Which of the crystals that contain arsenic has the minimum direct gap we want

The question is which of 10 crystals that contain arsenic reaches a minimum direct gap of 0.73 eV, give or take 0.07 eV. Each candidate gets its own B3LYP calculation in VASP. The atomic positions and cells were relaxed with r2SCAN first. The table below gives the mean atomic mass for all candidates, known in advance.

| candidate | structure | mean atomic mass (u) |
|---|---|---|
| Ga4SbAs3 | Cm | 78.18 |
| Ga2SbAs | P-4m2 | 84.03 |
| In6As5P | P3m1 | 91.21 |
| Zn2SiGeAs4 | Pc | 66.40 |
| Rb2KAsF6 | Fm-3m | 39.89 |
| In3As2P | Imm2 | 87.55 |
| Al4As2PN | R3m | 37.84 |
| AlIn2As3 | Imm2 | 80.23 |
| Al6SbAsP4 | C222 | 40.21 |
| Ga6SbAsP4 | C222 | 61.58 |

So to pick the next candidate, we lean on what earlier results show for crystals that contain arsenic: those with a higher mean atomic mass mostly have a smaller minimum direct gap. Starting with In3As2P, the result is 0.88 eV. Since the result is above the target, we pick In6As5P with its higher mean atomic mass of 91.21 u. That gives 0.75 eV. This one meets the target of 0.73 eV within the tolerance, which makes it the crystal we were after.